### Tuning the pressure to reach a chosen mean nearest-neighbour distance for Mg2Sn (antifluorite)

The exercise asked at which pressure the mean nearest-neighbour distance of Mg2Sn (antifluorite) reached 2.905 Å, within 0.003 Å. Calculations with r2SCAN in the unnamed plane-wave code were used to answer it. The available settings were 0, 1, 2 and 3 GPa, and no calculations were made between or beyond them.

At 0 GPa, the first calculation gave 2.928 Å. Given a value that was too high, and given that pressure usually brings the atoms closer together, the search moved to 2 GPa. The calculation returned 2.889 Å. From the last two runs, a linear estimate put the target at about 1.2 GPa. The nearest setting we could use was 1 GPa. It gave 2.907 Å. The result was close enough to 2.905 Å, within the tolerance, and the search stopped here.